# A search among crystals that contain chlorine for a given longitudinal speed of sound

A search was undertaken among 8 crystals that contain chlorine for a longitudinal speed of sound of 3.14 km/s, within 0.10 km/s. Candidates are treated individually, with optB88-vdW in CP2K. The known values of mean atomic mass for the candidates are collected in the table below.

```
candidate  structure  mean atomic mass (u)
CsSnI2Cl      P4/mmm                   108
LiAgCl2          R3m                    46
Na4ClF3        Pm-3m                    23
Pt2NCl         P-4m2                   110
CsRbICl         P4mm                    95
Na2ClF        P4/mmm                    25
KNbCl6         F-43m                    43
CsSnICl2      P4/mmm                    90
```

Within crystals that contain chlorine, earlier results suggest that the longitudinal speed of sound is mostly lower where the mean atomic mass is higher. The candidates are chosen with this in mind.

The search started from Na4ClF3, for which the calculated longitudinal speed of sound is 5.42 km/s. Because the result is too high, a candidate with a higher mean atomic mass followed, namely CsRbICl with 95 u. The calculated value is 2.33 km/s. Because the result is too low, a candidate with a lower mean atomic mass followed, namely CsSnICl2 with 90 u. The calculated value is 2.99 km/s. Since the value falls short of the target, the next candidate was chosen with a lower mean atomic mass. This is LiAgCl2, at 46 u, and the result was 3.06 km/s. The result matches the target of 3.14 km/s, so this is the crystal that was looked for.